Finding the share of W replaced by Co at which TaWMo (P3m1) reaches a target lattice parameter c

At which share of W replaced by Co the lattice parameter c of TaWMo (P3m1) comes to 2.7310 Å, within 0.0010 Å, is settled here by calculations with EAM in LAMMPS 22 Jul 2025. Only the settings 0, 33.3, 66.7 and 100 % were available for the runs.

First, 66.7 % is tried, giving 2.7335 Å. One run does not reveal in which direction a lower value lies, so a second run is made at 0 %. The result is 2.7675 Å. The last step went the wrong way, so the next run is at 100 %, on the other side. It gives 2.7307 Å. The tolerance is satisfied at this point, which concludes the search.

All of the runs described so far are summarised below, in the sequence in which they were performed.

```
share replaced (%)   c (Å)
66.7                2.7335
0                   2.7675
100                 2.7307
```